### Finding the biaxial strain in the (001) plane for a set volume per atom in MgZnSe2 (P-4m2)

Here, PET-OMat-S calculations in UPET locate the biaxial strain in the (001) plane that gives MgZnSe2 (P-4m2) a volume per atom of 25.441 Å³ to within 0.020 Å³. Only the settings 0, +0.75, +1.5 and +2.25 % are available for this search.

The search begins at 0 %, which yields 25.278 Å³.

The current value is too low. It is known that stretching a crystal usually gives it more volume. This points the search to +0.75 %, and the run there gives 25.432 Å³. The value falls within the tolerance of the target, which ends the search.